### A wanted band gap for Al2GaN3 (P-3m1) by adjusting the biaxial strain in the (0001) plane

Sought: the biaxial strain in the (0001) plane that brings the band gap of Al2GaN3 (P-3m1) to 1.890 eV, within 0.020 eV. Each run uses PBEsol in GPAW. Before these calculations, all structures had been relaxed with PBE. Runs are restricted to -1.2, 0, +1.2 and +2.4 %, and the search is confined to these settings.

Starting at 0 %, the result is 2.052 eV. That lies above the target. To find the direction, a second run is made at +2.4 %, and it gives 1.670 eV. The last two runs, joined by a straight line, point to about +1.0 %. At +1.2 %, the nearest available setting, the result is 1.894 eV. This is within the tolerance. The search is complete after three runs.